PBEsol calculations in VASP 6.6.1 locate the biaxial strain in the (10-10) plane that gives Ga2CS (P3m1) a density of 4.54 g/cm³, within 0.01 g/cm³. We can run calculations only at 0, +1.2, +2.4 and +3.6 %.

A first calculation at 0 % returns 4.81 g/cm³. The current result is too high, and stretching a crystal usually lowers its density. The search therefore tries +1.2 % next and obtains 4.72 g/cm³. The straight line through the two latest runs hits the target at about +3.6 %. We take +3.6 %, the nearest setting, and obtain 4.54 g/cm³. That result meets the tolerance, and the search ends after three runs.